Our aim was to find a candidate among 10 crystals that contain aluminium with a formation energy within 0.030 eV/atom of −0.431 eV/atom. The calculations were done one crystal at a time in UPET 0.3.1 with PET-MAD-S 1.6. For each candidate, the mean nearest-neighbour distance is known from previous calculations:

| candidate | structure | mean nearest-neighbour distance (Å) |
|---|---|---|
| Sc3Al2GaN6 | Amm2 | 1.975 |
| Al2InAs2P | I-4m2 | 2.461 |
| V2Al5 | P4/mbm | 2.640 |
| Al3Os2 | I4/mmm | 2.560 |
| AlCuSeS | I2_12_12_1 | 2.311 |
| AlGa4Bi5 | I-4 | 2.753 |
| Al2Ga2SbP3 | Amm2 | 2.407 |
| TiTaAl2 | P3m1 | 2.821 |
| AlB3As2P2 | R3m | 2.076 |
| AlGa5As3PN2 | Pm | 2.169 |

Among crystals that contain aluminium, earlier results show that a higher formation energy is mostly found where the mean nearest-neighbour distance is larger. This guided our choice.

The first candidate is AlGa4Bi5, and its formation energy comes out as −0.023 eV/atom. The value is above the target, so we picked Al3Os2, which has a smaller mean nearest-neighbour distance (2.560 Å). Its result is −0.560 eV/atom. A straight line through the last two results puts the target at a mean nearest-neighbour distance of about 2.606 Å. Of the candidates left, V2Al5 comes nearest (2.640 Å), and it gives −0.226 eV/atom. So the search stops here. To reach the target of −0.431 eV/atom, the mean nearest-neighbour distance would need to lie between 2.560 Å and 2.640 Å, judging from our results and the rule behind the search. None of the untried candidates has a mean nearest-neighbour distance in that window. The nearest result came from Al3Os2, at −0.560 eV/atom.